At what pressure does the band gap of Hf3TiO8 (P2/m) come to 2.385 eV, within 0.009 eV? To answer this, we ran calculations with PBEsol in ABINIT at a sequence of settings. The geometries entering these calculations come from an earlier relaxation with r2SCAN. The calculations could only be carried out at 0, 1.5, 3 and 6 GPa, so the answer has to be read from these settings.

A first run at 6 GPa yielded 2.412 eV. Since the first result was too high and had come from a setting at the edge of the range, every remaining candidate lay on a single side of it. The search moved to 1.5 GPa, and this run gave 2.347 eV. Following a straight line through the previous two results, we expected to meet the target at about 4.1 GPa. The closest available setting, 3 GPa, gave 2.369 eV. With the neighbouring settings 3 GPa and 6 GPa bracketing the target of 2.385 eV but neither result within the tolerance, the search concluded without success. Of the two, 3 GPa came nearest, at 2.369 eV. Linear interpolation between them gives an estimate of about 4.1 GPa.

The following table gathers the runs covered so far and keeps them in the order in which they were done.

\begin{tabular}{lr}
\hline
pressure (GPa) & band gap (eV) \\
\hline
6 & 2.412 \\
1.5 & 2.347 \\
3 & 2.369 \\
\hline
\end{tabular}